Among 15 films that contain phosphorus, the one with an ionisation energy of 5.278 eV is to be found, to within 0.020 eV. The candidates are calculated one at a time in SIESTA 5.4.2 with PBE+D3. The structures were not relaxed in these calculations. They had already been relaxed with PBE.

From earlier calculations, the band gap is already available for every candidate. These values are shown below.

| candidate | crystal structure | film | band gap (eV) |
|---|---|---|---|
| GaP(110) | zinc blende | 5.8 Å | 0.50 |
| AlGa4P5(100) | I-4 | 13.1 Å | 1.23 |
| Al2GaP3(100) | I-4m2 | 7.8 Å | 1.36 |
| InBSbP(11-20) | P3m1 | 3.9 Å | 0.95 |
| AlIn4As4P(11-20) | R3m | 8.6 Å | 1.15 |
| GaInAsP(11-20) | P3m1 | 4.1 Å | 1.93 |
| Al5As4P(11-20) | R3m | 4.0 Å | 2.06 |
| Ga5As3P2(11-20) | R3m | 6.0 Å | 0.43 |
| ZnGeP2(110) | I-42d | 5.8 Å | 0.32 |
| Al3As2P(11-20) | P3m1 | 6.0 Å | 0.31 |
| AlInP2(11-20) | R3m | 6.1 Å | 0.62 |
| AlIn4P5(100) | Imm2 | 8.3 Å | 1.47 |
| GaAlP2(010) | Pmc2_1 | 6.7 Å | 1.63 |
| GaIn2P3(100) | I-4m2 | 4.1 Å | 1.61 |
| Al2AsP(010) | Cm | 4.0 Å | 2.13 |

For films that contain phosphorus, the band gap and the ionisation energy have mostly risen together in earlier results: a larger band gap went with a higher ionisation energy. The next candidate is chosen on this basis.

The calculation is first made for AlIn4As4P(11-20), giving 5.020 eV. A larger band gap should bring the value up, so GaAlP2(010) is chosen, with 1.63 eV. Its result is 5.477 eV. The next candidate is chosen with a straight line through the last two results, which meets the target at a band gap of about 1.42 eV. This is closest to AlIn4P5(100) (1.47 eV), which gives 5.278 eV. This crystal is therefore the one that was looked for, and the search is complete.